WMo (Amm2): setting the uniaxial stress through the choice of strain along [010] under uniaxial stress

The question is at which strain along [010] under uniaxial stress the uniaxial stress of WMo (Amm2) reaches 2.55 GPa, within 0.60 GPa. I approached it with EAM calculations in LAMMPS 22 Jul 2025. No settings other than -1.5, -0.75, +0.75 and +1.5 % can be used for the runs.

At -1.5 %, the calculation gives -5.82 GPa.

Because more stretching needs more tensile stress, and the current value is too low, the appropriate next step is -0.75 %. The run there gives -2.90 GPa.

Linearly, the target would be reached at about +0.65 %. The nearest setting available is +0.75 %, and it yields 2.83 GPa.

This agrees with 2.55 GPa within the tolerance, so no further runs are needed.